For HfPtSi (Pnma), we look for the thickness of a film with (110) faces that brings the surface energy to 1.882 J/m², allowing a deviation of 0.006 J/m², and we do so by running MACE-MPA-0 calculations in MACE. The only settings at which we can run the calculation are 5, 6.7, 8.3 and 10 Å.

At 6.7 Å, the first calculation gives a value of 1.984 J/m². That lies above the target. With only one run we do not yet know which way to move, so we add a run at 10 Å, which yields 2.002 J/m². Since the last step took us away from the target, we try 5 Å, on the opposite side, where the calculation gives 1.884 J/m². This meets the target of 1.882 J/m² within the tolerance, which brings the search to an end.